I ask at which thickness of a film with (11-20) faces the electron affinity of MgZnSeS (P3m1) reaches 3.60 eV, within 0.03 eV, and answer it with PBE calculations in Quantum ESPRESSO. The available settings are limited to 4, 8.1, 12.1 and 16.1 Å. No other settings can be run.

Beginning with 12.1 Å, I get 3.71 eV. Too high. To find the direction I need a second point, and at 4 Å I obtain 3.29 eV.

I choose 8.1 Å next, a setting between 4 Å and 12.1 Å, whose results enclose the target. It yields 3.59 eV. This meets the target of 3.60 eV within the tolerance, so no further run is needed.